## TiVWC2 (R3m): setting the volume per atom by biaxial strain in the (0001) plane

Goal: find the biaxial strain in the (0001) plane at which TiVWC2 (R3m) has a volume per atom of 11.06 Å³ within 0.03 Å³, using PBEsol calculations in VASP 6.6.1. Runs are possible only at 0, +1.2, +2.4 and +3.6 %.

The search begins at 0 %, with a result of 10.91 Å³. Next is +1.2 %, chosen because stretching a crystal usually gives it more volume and the value so far is too low. It gives 11.08 Å³. This falls within the tolerance, so the search for 11.06 Å³ ends with two runs. Exactly 11.06 Å³ would correspond, by interpolation, to about +1.06 %.